This entry searches 8 films that contain aluminium for an electron affinity of 3.07 eV, allowing a deviation of 0.07 eV. Each candidate is calculated separately with PBE+D4 in VASP 6.6.1. These calculations start from structures that had been relaxed with PBE. Previous calculations have established the band gap of all candidates. The values are collected in the table that follows.

| candidate | crystal structure | film | band gap (eV) |
|---|---|---|---|
| KAlClF3(100) | – | 7 Å, Cl at the surface | 5.128 |
| AlBSb2(11-20) | R3m | 8.1 Å | 0.404 |
| AlAs(110) | zinc blende | 16.2 Å | 1.028 |
| KAlHF3(100) | – | 7 Å, H at the surface | 5.581 |
| KAlBrF3(100) | – | 7 Å, Br at the surface | 4.444 |
| AlBN2(010) | – | 10 Å, Al at the surface | 2.118 |
| Al2CuAgO4(11-20) | P-6m2 | 7.3 Å | 1.016 |
| Al2O3(100) | C2/m | 17.4 Å | 4.294 |

The selection is guided by a trend found earlier for films that contain aluminium: those with a larger band gap tend to have a smaller electron affinity.

For AlAs(110), the first candidate, the calculation yields 4.29 eV. As the result exceeds the target, the next candidate should have a larger band gap. Al2O3(100), with 4.294 eV, gives 2.53 eV. Since the value is too low, AlBN2(010) is calculated next, its band gap (2.118 eV) being smaller. The result is 3.11 eV. This crystal is the one sought, and the search concludes after three runs.